Picking one of the crystals of space group P1 by its volume per atom

The question here is which of 13 crystals of space group P1 has a volume per atom of 12.375 Å³, within 0.400 Å³, where the volume per atom is calculated with PET-OMat-S in UPET 0.3.1 one candidate at a time. Below, each candidate is shown with its mean atomic mass, known beforehand.

```
candidate       mean atomic mass (u)
Pd5Pt3Se8                        109
Sc2Al6Ga3InP12                    39
SiGe10Pb                          80
AlBP2                             25
La2AuPt3SiSn3                    144
MgMo2P2O10                        29
Si6GeSn2C3                        43
Fe4SbAs3S4                        58
MgZnGeSnN4                        42
Ni4BiAs3P4                        66
Mg3Si2Ge2SnN8                     32
AlGaIn3Sb5                       105
TaVTeSe7                          91
```

Among crystals of space group P1, a higher mean atomic mass has mostly gone together with a larger volume per atom in earlier results. We use this to choose the next candidate. The search begins with Pd5Pt3Se8, at 20.407 Å³. That is too high, so a crystal with a lower mean atomic mass is next: Fe4SbAs3S4, whose mean atomic mass is 58 u. It gives 15.045 Å³. Fitting a straight line through the two most recent results gives a mean atomic mass of about 33 u, and the nearest remaining candidate, Mg3Si2Ge2SnN8 at 32 u, yields 12.159 Å³. That matches the target of 12.375 Å³ closely enough, and this crystal is the one the search was after.